We have 15 crystals of three elements and want one whose formation energy is −1.20 eV/atom, give or take 0.07 eV/atom. The formation energy is calculated with PET-MAD-S 1.6 in UPET, one candidate at a time. Below is the mean atomic mass for every candidate, known before the search starts.

```
candidate,structure,mean atomic mass (u)
Sn2SeS,P4/mmm,87.1
Mg3ZnTe4,P6_3mc,81.1
HfNbGe4,F222,93.7
NaAg4Cl5,C2/m,63.2
PdSn2Pb2,P2/c,151.6
Pb5Te3S2,I4/mmm,148.3
In3Sb2As,P3m1,110.5
Y3BiCl12,Im-3m,56.3
NbWC2,Pmm2,75.2
NaZn2Ga2,I4/mmm,58.6
Al3InSb4,Pmm2,85.4
ZnSiCl6,P-3,38.3
Sc3AlN4,C2/m,27.2
Al4PN3,Pm,22.6
Ga4BiSb3,Pmm2,106.6
```

In earlier results for crystals of three elements, those with a higher mean atomic mass have tended to show a higher formation energy, and we use that to choose the next candidate.

Our first calculation, for Al3InSb4, gives 0.05 eV/atom.

That is too high, so we moved to a crystal with a lower mean atomic mass: Al4PN3, at 22.6 u. It gives −1.16 eV/atom.

With that, we have found the crystal we wanted, and no further candidates need checking.